# Which value of the pressure brings ReMoS4 (P-6m2) to the wanted density

The question was what pressure brings the density of ReMoS4 (P-6m2) to 6.87 g/cm³, give or take 0.01 g/cm³. I searched for the answer with PBE+D3(BJ) in GPAW. Of all the settings, only 0, 0.5, 1, 1.5 and 2 GPa are open to me for runs.

At 0 GPa, the first result was 6.70 g/cm³.

The last result was too low, and since pressure raises the density, 1 GPa was the sensible next setting. That run gave 6.82 g/cm³.

A linear estimate from the two latest runs gives about 1.42 GPa. The nearest available setting is 1.5 GPa, and there the result was 6.88 g/cm³.

So 1.5 GPa is the answer, with 6.88 g/cm³. I needed three runs to get there.